For 14 crystals of space group P-6m2 that contain ruthenium, the Drude plasma energy is not yet known. The crystal that reaches 5.577 eV, within 0.050 eV, is located by calculating the candidates successively with PBE in VASP 6.6.1. Listed below is the volume per atom of each candidate, as found in earlier calculations.

```
candidate,volume per atom (Å³)
IrRu,14.16
Ni2CuRu,12.06
Co2CuRu,12.01
ZrRuN2,11.16
Co3Ru,11.75
NiPtRu2,13.65
NiRu5,13.38
NiIrRu2,13.39
CoRhRu2,13.14
CoRu2Mo,13.67
RuRe,14.37
CoNiRu2,12.42
Co2NiRu,11.76
NiRu2Mo,13.73
```

For crystals of space group P-6m2 that contain ruthenium, previous results indicate that the Drude plasma energy is mostly higher where the volume per atom is larger. The choice of the next candidate is based on this trend.

The first calculation concerns ZrRuN2, and the result is 3.783 eV. Since the value is too low, CoRhRu2 is calculated next, its volume per atom (13.14 Å³) being larger. The result is 6.367 eV. On a linear estimate from the two most recent results, the target corresponds to a volume per atom near 12.53 Å³. The closest remaining candidate is CoNiRu2, at 12.42 Å³. Its result is 6.051 eV. A smaller volume per atom is called for, as the last value was too high. For Co2NiRu, with a volume per atom of 11.76 Å³, the calculation gives 5.563 eV. This crystal is the one sought, and the search concludes after four runs.